Setting the lattice parameter c of WMoTe2Se2 (P3m1) by varying the pressure

Sought: the pressure that brings the lattice parameter c of WMoTe2Se2 (P3m1) to 13.051 Å, within 0.040 Å. Each run uses PBE+D3(BJ) in GPAW. Runs are restricted to 0, 1.5, 3 and 4.5 GPa, and the search is confined to these settings.

Starting at 0 GPa, the result is 13.176 Å. It is known that pressure usually shortens the lattice parameters. Because the current value is too high, the next run used 1.5 GPa and obtained 12.981 Å. The search ends without a match. The target of 13.051 Å lies between the results for 0 GPa and 1.5 GPa, which are adjacent settings, yet both miss the tolerance. Of the two, 1.5 GPa comes closest with 12.981 Å. Linear interpolation puts the target near 1.0 GPa.